# Determination of the pressure that yields a prescribed density in AlGe2SbTe5 (P3m1)

The aim is a density of 6.465 g/cm³ for AlGe2SbTe5 (P3m1), with a tolerance of 0.030 g/cm³. The required pressure is located by a series of rVV10 calculations in the unnamed plane-wave code. The settings considered here are restricted to 0, 1.5, 3 and 6 GPa.

Starting at 0 GPa, the calculation gives 5.773 g/cm³.

It is known that pressure raises the density. With the current value too low, the calculation was therefore repeated at 3 GPa, which yielded 6.153 g/cm³.

A linear estimate from the last two runs places the target near 5.5 GPa. The closest setting available is 6 GPa, and it yields 6.458 g/cm³.

The result is therefore sufficiently close to the target of 6.465 g/cm³, and no further runs were needed.

For reference, the runs discussed above are collected in the table below in the sequence in which they were carried out.

```
pressure (GPa)	density (g/cm³)
0	5.773
3	6.153
6	6.458
```